## Locating a crystal with a given maximum atomic spin moment among crystals that contain phosphorus

In this exercise, the maximum atomic spin moment of 11 crystals that contain phosphorus is calculated one candidate at a time, using PBE in VASP, until one comes within 0.10 μB of 2.79 μB.

Earlier calculations have already provided the density of states near the Fermi level for all the candidates, which are listed here.

| candidate | DOS within 0.2 eV of the Fermi level (states/eV per atom) |
|---|---|
| CrP (P6_3/mmc) | 0.728 |
| Mn3Ni3SbP2 (P-6) | 0.725 |
| Mn4P (Pm-3m) | 0.833 |
| MnNiP2 (P-3m1) | 0.504 |
| MnCoPI (P3m1) | 0.661 |
| ZrFeP (P-62m) | 0.510 |
| MnP (Pnma) | 0.525 |
| TaMnP (P4/nmm) | 0.512 |
| Cr2AsP (P-6m2) | 0.650 |
| Li2HfCoP2 (P-4m2) | 0.342 |
| Mn3Pt3SbP2 (P-6) | 0.477 |

For crystals that contain phosphorus, previous calculations suggest that the density of states near the Fermi level and the maximum atomic spin moment tend to rise together. We choose the next candidate on that basis.

First, Cr2AsP is calculated, giving a maximum atomic spin moment of 2.25 μB. Too low. A higher density of states near the Fermi level should help, so Mn3Ni3SbP2 is next, with a density of states near the Fermi level of 0.725 states/eV per atom. It gives 2.54 μB. The last two results, joined by a straight line, point to a density of states near the Fermi level near 0.790 states/eV per atom. We therefore try Mn4P (0.833 states/eV per atom), the nearest remaining candidate, and obtain 4.03 μB. From a straight line through the two most recent results, we need a density of states near the Fermi level of about 0.743 states/eV per atom. CrP, with 0.728 states/eV per atom, is the closest of the remaining candidates and gives 2.77 μB. This is the crystal we were looking for, so the search stops here.